## A search over crystals that contain copper for a target minimum optical phonon frequency

We have 12 crystals that contain copper. We want one with a minimum optical phonon frequency of 59 cm⁻¹, give or take 5 cm⁻¹. Each candidate is calculated separately with PBEsol in the unnamed plane-wave code. First, the known values. Earlier calculations give each candidate's bulk modulus, as listed here.

| candidate | structure | bulk modulus (GPa) |
|---|---|---|
| InCu2Au | P3m1 | 119.06 |
| TiCuRuW | P4mm | 225.77 |
| In2CuAsS2 | I-4m2 | 67.28 |
| Al3NiCuRu | Amm2 | 153.36 |
| Ti2CuAg | P4/mmm | 132.95 |
| TlCu7O4 | C2/m | 86.57 |
| Cu3AsSe3S | R3m | 75.27 |
| ZrCu2Si2 | I4/mmm | 158.42 |
| CaCuN | P6_3/mmc | 108.56 |
| Na2LiCuS2 | P-6m2 | 42.73 |
| CuO | P4_2/mmc | 164.39 |
| AlCuRh | half-Heusler | 152.22 |

Earlier results give us a hint for crystals that contain copper. Those with a higher bulk modulus mostly have a higher minimum optical phonon frequency as well. We let this guide the choice.

We start with Al3NiCuRu. The result is 116 cm⁻¹.

The result is too high, so the next bulk modulus should be lower. CaCuN has 108.56 GPa. It gives 109 cm⁻¹.

The value is above the target. Next comes a crystal with a lower bulk modulus: In2CuAsS2, at 67.28 GPa. Its result is 44 cm⁻¹.

Use the last two results for a linear estimate. It gives a bulk modulus near 76.81 GPa. The best match left is Cu3AsSe3S, at 75.27 GPa, which gives 60 cm⁻¹.

This is close enough to 59 cm⁻¹. So this crystal is the one we wanted.